Target: a minimum direct gap of 0.61 eV, within 0.07 eV, among 8 crystals that contain aluminium. Candidates are computed in turn with LDA (VWN) in FLEUR. The structures were relaxed beforehand with HSE06, a different method. The table gives the known mean atomic mass for every candidate.

```
candidate           mean atomic mass (u)
Sr2TaAlO6 (Fm-3m)                  47.92
ZnAl2Se4 (I-42m)                   62.18
Al4C3 (R-3m)                       20.57
AlCd2AgSe4 (I-42m)                 84.44
Sr2NbAlO6 (Fm-3m)                  39.11
LiAlCd2Se4 (I-42m)                 71.83
AlGaAsP (Pmm2)                     50.65
Sr2VAlO6 (Fm-3m)                   34.92
```

Earlier results for crystals that contain aluminium show that a higher mean atomic mass mostly goes with a smaller minimum direct gap, which guides the choice.

1. The first candidate, Sr2TaAlO6, gives 3.62 eV.
2. To come down, the next choice is AlCd2AgSe4, whose mean atomic mass of 84.44 u is higher. It gives 0.56 eV.

This crystal is the one the search was looking for.